**Looking through crystals of space group P4/mmm for a set elastic constant C44**

The task is to find, among 13 crystals of space group P4/mmm, one with an elastic constant C44 of 92.1 GPa, give or take 4.0 GPa. Each candidate is calculated in turn with MACE-MPA-0 in MACE 0.3.16.

The volume per atom of every candidate is known from previous calculations. Here they are.

| candidate | volume per atom (Å³) |
|---|---|
| BaCaCu2Se4 | 25.695 |
| ZnAgPt2 | 15.658 |
| CoRuSn4 | 20.493 |
| NbWSiC | 13.433 |
| ZrZn4Sb2As2 | 22.849 |
| TaWGe4 | 15.983 |
| Ni3RuSi8 | 13.864 |
| Co2NiRuSi8 | 13.567 |
| YTiAl2O6 | 9.938 |
| Ta2MnFe | 14.267 |
| MnNi6Pd5 | 13.089 |
| Co2NiRu | 11.768 |
| SrZnO2 | 14.230 |

Among crystals of space group P4/mmm, a larger volume per atom usually goes with a lower elastic constant C44. The search uses this as a guide.

1. The first candidate is CoRuSn4. Its elastic constant C44 comes out at 29.3 GPa.
2. The result falls short. We turn to a crystal with a smaller volume per atom: MnNi6Pd5, at 13.089 Å³. Its result is 112.3 GPa.
3. Drawing a straight line through the last two results suggests a volume per atom of about 14.891 Å³. Next is Ta2MnFe, which comes nearest with 14.267 Å³. It returns 94.2 GPa.

It lies within the tolerance, so this is the crystal that was sought. The search took three runs.